For Tl (hcp), we search for the isotropic strain that brings the pressure to 0.6 GPa, within 0.2 GPa. Each run uses PBEsol in the unnamed plane-wave code. The available runs use -3, -2.5, -2, -1.5, -1, -0.5, +1, +1.5, +2.5 and +3 %, and nothing lies in between.

We start at +3 % and obtain -2.5 GPa.

At this point the value is too low. The next run uses +1 %, because compressing the lattice raises the pressure, and it gives -1.0 GPa.

Drawing a straight line through the last two results, we expect the target at about -1.13 %. The closest setting we can use is -1 %, which yields 1.2 GPa.

From a straight line through the last two points, the target lies at about -0.45 %. The nearest setting, -0.5 %, gives 0.6 GPa.

This meets the target of 0.6 GPa within the tolerance, after four runs in total.